**Screening films with (11-20) faces that contain phosphorus by ionisation energy**

Which of these 10 films with (11-20) faces that contain phosphorus reaches an ionisation energy of 5.73 eV? A miss of up to 0.07 eV is allowed. We compute the ionisation energy of one candidate after another, using r2SCAN in VASP 6.6.1. The table shows the band gap for every candidate, taken from earlier calculations.

```
candidate         crystal structure   film  band gap (eV)
Al4PN3(11-20)                  P3m1  4.9 Å          1.871
In2AsP(11-20)                  P3m1  8.4 Å          1.612
In3AsPN(11-20)                 P3m1  4.0 Å          1.845
SrZn2P2(11-20)                P-3m1  8.1 Å          1.603
In5As4P(11-20)                  R3m  8.6 Å          1.241
InBP2(11-20)                   P3m1  3.6 Å          1.097
Al2InBP4(11-20)                P3m1  5.6 Å          0.586
Ba2PCl(11-20)                  R-3m  6.9 Å          0.852
AlBPN(11-20)                   P3m1  7.9 Å          2.095
Al3GaInP5(11-20)                R3m  3.9 Å          2.472
```

Among films with (11-20) faces that contain phosphorus, a larger band gap mostly goes with a higher ionisation energy. We use this to choose the next candidate. We begin with Ba2PCl(11-20). It gives 2.90 eV. Too low. The next candidate should have a larger band gap. We take Al3GaInP5(11-20) (2.472 eV), which gives 6.10 eV. Drawing a straight line through the last two results suggests a band gap of about 2.285 eV. Next is AlBPN(11-20), which comes nearest with 2.095 eV. It returns 5.34 eV. The search ends here without a match. The results so far and the rule behind the search suggest that the wanted crystal should have a band gap between 2.095 eV and 2.472 eV. None of the untried candidates falls in that range. The closest result was that of Al3GaInP5(11-20), at 6.10 eV.